**Screening crystals that contain lead for a desired effective electron mass**

The question considered here is which of 10 crystals that contain lead reaches an effective electron mass of 0.25 mₑ to within 0.02 mₑ. Calculations in GPAW 26.7.0 with PBE address it, candidate by candidate. Prior to these calculations, the crystal structures were relaxed with PBEsol.

Previous calculations have established the band gap of each candidate. The table below presents these values.

```
candidate,structure,band gap (eV)
BaSn2PbO6,Amm2,1.2
BaPbS2,R-3m,1.8
SrTi2PbO6,Imm2,2.1
PbF2,P4_12_12,4.2
Li8PbO6,R-3,2.6
SiPbO4,I-4,1.9
GeSnPb2S6,Amm2,1.2
PbZrO3,P4mm,2.2
HfPbO3,P4mm,2.2
Ba3Sn4PbO12,Pmm2,1.4
```

As earlier results for crystals that contain lead show, those with a larger band gap mostly have a larger effective electron mass as well, and this relationship informs the order in which candidates are examined.

The calculation for Li8PbO6, taken first, gives 0.68 mₑ.

Since the result exceeds the target, the next candidate is chosen with a smaller band gap. This is BaSn2PbO6, with a band gap of 1.2 eV, and its calculation yields 0.24 mₑ.

As this value is within the tolerance of the target, the search is concluded, and this crystal is the one sought.